# Finding a target electron affinity among sheets that contain oxygen

Our goal is an electron affinity of 6.454 eV, within 0.200 eV, among 14 sheets that contain oxygen. We run r2SCAN in GPAW on one candidate at a time.

Earlier calculations give the band gap for each of the candidates, as listed below.

```
candidate  band gap (eV)
HfGeO3              3.14
ZrMo2O8             3.66
SbAsO4              4.31
HfO2                5.45
SbPO4               5.04
FeClO               0.78
CaH2O2              4.50
SnPHO3              4.60
Bi2S2O              2.29
CuMoTeO6            0.62
CdMoSO6             3.33
CdH2O2              2.90
HfSnO3              3.83
MgO                 3.54
```

Among sheets that contain oxygen, a larger band gap mostly goes with a smaller electron affinity, according to earlier results. That helps us decide which candidate to try.

Our first candidate, CdMoSO6, gives an electron affinity of 5.796 eV. The value is below the target, so we go to a smaller band gap. HfGeO3, with 3.14 eV, gives 2.963 eV. The result for HfGeO3 breaks the rule of thumb, a reminder that the band gap is not the only factor. The search continues. To bring the result up, we choose CuMoTeO6, whose band gap of 0.62 eV is smaller. Its result is 7.059 eV. A linear estimate from the last two results points to a band gap of roughly 0.99 eV. The closest candidate left is FeClO, at 0.78 eV, which gives 6.426 eV. FeClO meets the target with 6.426 eV, after four runs.